### A search among crystals that contain sulfur for a chosen minimum direct gap

Calculations with LDA in SIESTA 5.4.2 were made, one candidate at a time, to find which of 12 crystals that contain sulfur reached a minimum direct gap of 2.691 eV, within 0.100 eV. The table below gives the mean atomic mass of every candidate, which was known beforehand.

\begin{tabular}{lrr}
\hline
candidate & structure & mean atomic mass (u) \\
\hline
LiZnPS4 & I-4 & 33.1 \\
Cd2SeS & R3m & 84.0 \\
Mo2TeS3 & Imm2 & 69.3 \\
In4Te2SeS & Pm & 103.2 \\
HfSeS & P6\_3mc & 96.5 \\
Pb4TeSeS2 & Pm & 137.4 \\
BaSO4 & Cmcm & 38.9 \\
Mg6SeS5 & P3m1 & 32.1 \\
Cu2HgGeS4 & I-42m & 66.1 \\
LiAlS2 & I-42d & 24.5 \\
Sc2Ge2S5 & P-3m1 & 43.9 \\
Li2ZnGeSe2S2 & Fmm2 & 46.7 \\
\hline
\end{tabular}

Among crystals that contain sulfur, earlier results had shown that a higher mean atomic mass was mostly accompanied by a smaller minimum direct gap. I used this to choose the next candidate.

The calculation for Li2ZnGeSe2S2, the first candidate, gave 1.213 eV. Since the result was too low, the next candidate was chosen with a lower mean atomic mass. This was Mg6SeS5 (32.1 u), which gave 2.727 eV. With this result the crystal being looked for had been found, after two runs.